PBEsol calculations in Quantum ESPRESSO locate the biaxial strain in the (110) plane that gives Al2Os (I4/mmm) a phonon-limited electron mobility at 300 K normal to the strained plane of 93.97 cm²/(V s), within 0.90 cm²/(V s). For the mobility, the bands were fitted to HSE06 in VASP, and the electron–phonon couplings come from a GGA in Quantum ESPRESSO. The setup permits calculations at -1, -0.5, 0, +0.5 and +1 % and at no other settings.

Starting at 0 %, the result is 99.10 cm²/(V s).

That is too high, and one run does not show which way to go, so the second run uses +0.5 %. It gives 94.34 cm²/(V s).

The run at +0.5 % returns 94.34 cm²/(V s), which meets the target of 93.97 cm²/(V s). We stop after two runs.